The task is to find the biaxial strain in the (0001) plane at which the volume per atom of Y2Sc2Al3N7 (R-3m) reaches 11.33 Å³, to within 0.03 Å³. Calculations with PET-OMat-S in UPET 0.3.1 are used to answer it. The settings that can be calculated are 0, +1.2, +2.4 and +3.6 %. Values in between cannot be run.

We began at 0 %, which gives 11.09 Å³. It is known that stretching a crystal usually gives it more volume. As the present value is too low, the next run uses +2.4 %, which returns 11.53 Å³. Drawing a straight line through the two most recent results puts the target near +1.3 %. At +1.2 %, the closest available setting, the result is 11.31 Å³. The result is within tolerance of the target of 11.33 Å³, and the search closes here.